In this example we search for a value of the pressure. At that value, the change in volume per atom of ZnH6C2 (P2_1/c) should be −19.449 %, give or take 0.600 %. We use HSE06+D3 in VASP for every run. Keep in mind that only a few settings are available. They are 1, 2, 3 and 4 GPa.

First we try 2 GPa. We obtain −15.117 %. The target is lower than this. With only one run, the direction is unknown. So we also calculate at 1 GPa, which yields −9.346 %. From the last two runs, a linear estimate gives about 2.8 GPa. The nearest available setting is 3 GPa. It yields −19.164 %. The result is close enough to the target of −19.449 %. We can stop the search now.